Goal: one of 13 crystals of space group Cc with a minimum direct gap of 1.222 eV, within 0.100 eV. Candidates are calculated singly with r2SCAN in VASP.

I list below the known formation energy of the candidates, as obtained in earlier calculations.

```json
[
  {"candidate": "SiGeSnS6", "formation energy (eV/atom)": -0.50},
  {"candidate": "Si5GeP8", "formation energy (eV/atom)": -0.01},
  {"candidate": "SiGeSnO6", "formation energy (eV/atom)": -2.20},
  {"candidate": "AgHgPS3", "formation energy (eV/atom)": -0.21},
  {"candidate": "SiGeSnTe6", "formation energy (eV/atom)": -0.03},
  {"candidate": "Ga2Se3", "formation energy (eV/atom)": -0.70},
  {"candidate": "GaCuSiO4", "formation energy (eV/atom)": -1.98},
  {"candidate": "Zr2N2O", "formation energy (eV/atom)": -2.38},
  {"candidate": "GeO2", "formation energy (eV/atom)": -1.75},
  {"candidate": "Cu2GeS3", "formation energy (eV/atom)": -0.42},
  {"candidate": "AgHgAsTe3", "formation energy (eV/atom)": -0.08},
  {"candidate": "SiGeSnSe6", "formation energy (eV/atom)": -0.36},
  {"candidate": "Al3GaP4", "formation energy (eV/atom)": -0.69}
]
```

Earlier results for crystals of space group Cc show that those with a higher formation energy mostly have a smaller value of minimum direct gap. I use this to choose the next candidate. My first run is for GeO2, and the result is 4.210 eV. The result is above the target. Next is Si5GeP8, with a higher formation energy of -0.01 eV/atom, which gives 0.792 eV. The straight line through the last two results crosses the target at a formation energy near -0.23 eV/atom. The nearest candidate still open is AgHgPS3, with -0.21 eV/atom, and its result is 1.589 eV. A linear estimate from the last two results gives a formation energy of roughly -0.12 eV/atom. The closest remaining candidate is AgHgAsTe3 (-0.08 eV/atom), which yields 1.124 eV. The result lies within the tolerance, so this crystal is the one sought.